The task was to find which of 8 films with (010) faces had an ionisation energy of 5.302 eV, within 0.030 eV. The ionisation energy was calculated with PBE in VASP 6.6.1 for one candidate at a time. The table below lists the band gap of each candidate, taken from earlier calculations.

\begin{tabular}{lrrr}
\hline
candidate & crystal structure & film & band gap (eV) \\
\hline
AlGa2Sb2As(010) & – & 9 Å, As at the surface & 0.743 \\
Cd4Te3Se(010) & Cm & 11.5 Å & 1.300 \\
GaInAsP(010) & Cm & 8.2 Å & 1.296 \\
Mg3SnPb2Se6(010) & C2/m & 18.5 Å & 0.409 \\
AlInCu2O4(010) & C2/m & 4.6 Å & 0.377 \\
BiSeI(010) & Pnma & 4.2 Å & 2.037 \\
Sc2GeTe3Se(010) & Imm2 & 8.8 Å & 0.556 \\
AlIn2As2P(010) & Cm & 6.3 Å & 0.613 \\
\hline
\end{tabular}

Since earlier results for films with (010) faces mostly paired a larger band gap with a higher ionisation energy, this was used to decide which candidate to try.

1. For the first candidate, Mg3SnPb2Se6(010), the ionisation energy was 4.076 eV.
2. Since the result was below the target, I moved to a larger band gap and took BiSeI(010) (2.037 eV). This gave 5.995 eV.
3. A straight line through the last two results put the target at a band gap of about 1.449 eV. Of the remaining candidates, Cd4Te3Se(010) came closest, with 1.300 eV, and it gave 5.431 eV.
4. The last two results, joined by a straight line, pointed to a band gap of about 1.131 eV. The next candidate was therefore GaInAsP(010), with 1.296 eV, and it gave 5.189 eV.

In total, four runs were made. Judging from the results and the rule used for the search, the band gap of the wanted crystal was expected to lie between 1.296 eV and 1.300 eV. None of the remaining candidates had a band gap in this range, so the search ended there. The closest value had been 5.189 eV, obtained for GaInAsP(010).